The question: which of 10 crystals that contain iodine has a formation energy of -1.15 eV/atom, within 0.04 eV/atom? We calculate the formation energy with PBEsol in ABINIT, one candidate at a time.

We start from the known mean atomic mass of each candidate:

| candidate | structure | mean atomic mass (u) |
|---|---|---|
| KPbIBrCl | Pmmm | 98 |
| CsPbIBrCl | Pmmm | 116 |
| RbPbIBrCl | Pmmm | 107 |
| Cs2GeI3Cl3 | R3m | 92 |
| Ag4IBr3 | Pm-3m | 100 |
| Ba4I2BrClF4 | I4mm | 83 |
| RbPbI2Br | Pmmm | 125 |
| Ta3NbSe16I2 | F222 | 98 |
| Li3ICl2 | I4/mmm | 36 |
| LiI | rock salt | 67 |

Among crystals that contain iodine, a higher mean atomic mass mostly goes with a higher formation energy, according to earlier results. That helps us pick the next candidate.

First up is RbPbIBrCl, with a formation energy of -1.31 eV/atom.

Since the result is below the target, we pick CsPbIBrCl, with a higher mean atomic mass of 116 u. Result: -1.37 eV/atom.

CsPbIBrCl does not follow the rule of thumb, as its result lies further from the target. So the mean atomic mass alone does not settle it, and we continue. Since the result is below the target, we pick RbPbI2Br, with a higher mean atomic mass of 125 u. Result: -1.18 eV/atom.

So this is the crystal we wanted, and the search ends here.